Finding the pressure at which ScNbO4 (P-4m2) reaches a wanted volume per atom

Using VASP with PBE, we search for the pressure at which the volume per atom of ScNbO4 (P-4m2) equals 10.58 Å³, allowing 0.02 Å³. Runs can be performed at 0, 2, 4 and 6 GPa, but not at any intermediate setting.

We start at 0 GPa, which gives 10.85 Å³. Given that pressure lowers the volume per atom, we step from a result that is too high to 2 GPa. There we find 10.72 Å³. A straight line through the last two runs reaches the target at about 4.2 GPa. The nearest available setting, 4 GPa, gives 10.59 Å³. This matches the target of 10.58 Å³ within the tolerance, so the search ends.